Selection among crystals that contain cadmium of a crystal with a prescribed band gap

Among 10 crystals that contain cadmium, a crystal is sought whose band gap is 2.603 eV, to within 0.100 eV. For this purpose the band gap is calculated candidate by candidate with SCAN using GPAW. Relaxation of the crystal structures had been carried out with PBE before the present calculations were made. For all candidates the mean atomic mass is known in advance. The values are given in the following table.

| candidate | mean atomic mass (u) |
|---|---|
| CdPbTe2 (P3m1) | 143.70 |
| BaCd2P2 (P-3m1) | 84.82 |
| Cd3Sn3B2C2 (P-6m2) | 73.90 |
| ZnCd3Se4 (P-43m) | 89.81 |
| CrCdTe2 (R3m) | 104.90 |
| Mg3CdSe2S2 (P3m1) | 50.92 |
| ZnAl4CdO8 (F-43m) | 29.55 |
| Cd3TeC (Pmmm) | 95.37 |
| MgZn2CdSe4 (P-42m) | 72.92 |
| Cd2TeSe (P3m1) | 107.85 |

The choice is guided by a trend seen in earlier results for crystals that contain cadmium: among them, a higher mean atomic mass mostly goes with a smaller band gap.

The first candidate is MgZn2CdSe4, for which a band gap of 1.690 eV is obtained. Since the value falls short of the target, a candidate with a lower mean atomic mass is chosen, namely Mg3CdSe2S2 (50.92 u). The calculation yields 2.536 eV. The target of 2.603 eV is met within the tolerance, and the search among the crystals ends here.